Among 8 crystals of space group R3m that contain sulfur, which one has a maximum zone-centre phonon frequency without LO shift equal to 214 cm⁻¹, to within 7 cm⁻¹? We answer this by calculating the maximum zone-centre phonon frequency without LO shift of candidates in turn, using PBE+D3(BJ) in the unnamed plane-wave code.

Earlier calculations have provided the mean nearest-neighbour distance for every candidate. These are collected in the following table.

| candidate | mean nearest-neighbour distance (Å) |
|---|---|
| ReSeS | 2.435 |
| GaInS2 | 2.442 |
| ScSbTe2S | 2.793 |
| ReTeS | 2.499 |
| GaSbTe2S | 2.767 |
| MoSeS | 2.444 |
| WTeS | 2.523 |
| InSbTe2S | 2.856 |

Among crystals of space group R3m that contain sulfur, a larger mean nearest-neighbour distance has mostly gone with a lower maximum zone-centre phonon frequency without LO shift in earlier results, and this guides which candidate to try. Take GaSbTe2S first. Its calculated maximum zone-centre phonon frequency without LO shift is 229 cm⁻¹. The result is above the target. The next candidate should have a larger mean nearest-neighbour distance, and ScSbTe2S, at 2.793 Å, gives 257 cm⁻¹. This result for ScSbTe2S runs against the rule of thumb, showing that other things besides the mean nearest-neighbour distance matter. The search continues. To bring the value down, we move to InSbTe2S, whose mean nearest-neighbour distance of 2.856 Å is larger. Its result is 213 cm⁻¹. That matches the target of 214 cm⁻¹, so this crystal is the one sought.